### Picking a crystal by density from among crystals that contain silicon

Let's find a crystal among 14 crystals that contain silicon whose density is 4.442 g/cm³, within 0.300 g/cm³. We run SevenNet with SevenNet-0 on one candidate at a time.

To guide the choice we have the mean atomic mass for all candidates, as listed here.

\begin{tabular}{lr}
\hline
candidate & mean atomic mass (u) \\
\hline
SiGeC (C2/m) & 37.58 \\
HfNiRuSi2 (I-4m2) & 78.88 \\
HfTi3Be4Si4 (P2/m) & 39.21 \\
Mg4SiSnO8 (C2/m) & 26.57 \\
PtSi (zinc blende) & 111.58 \\
Si3Ge8Sn3 (Cm) & 72.96 \\
Ni7PtSiGe7 (Cm) & 71.40 \\
Co3RuSi8 (R-3m) & 41.88 \\
Co6PdPtSi8 (R3) & 54.99 \\
WSiGe (Cm) & 94.85 \\
Si3SnO8 (P3m1) & 27.58 \\
CoPt3Si3Ge (Pm) & 100.13 \\
TiVSi4 (Amm2) & 35.19 \\
Ti3Co3Si2Ge (P-6) & 49.91 \\
\hline
\end{tabular}

Earlier results give a useful rule for crystals that contain silicon: where the mean atomic mass is higher, the density is mostly higher as well. We let this guide the choice. We begin with Ni7PtSiGe7. The calculation gives 8.566 g/cm³. The result exceeds the target. The next choice, Si3SnO8, has a lower mean atomic mass of 27.58 u and gives 2.311 g/cm³. Linearly, the last two results point to a mean atomic mass near 42.51 u. The closest candidate still open is Co3RuSi8 at 41.88 u, which gives 5.183 g/cm³. From the last two results, a straight line says we need a mean atomic mass of roughly 38.19 u. Among the remaining crystals, SiGeC is nearest with 37.58 u. Its result is 4.256 g/cm³. SiGeC meets the target with 4.256 g/cm³. That took four runs.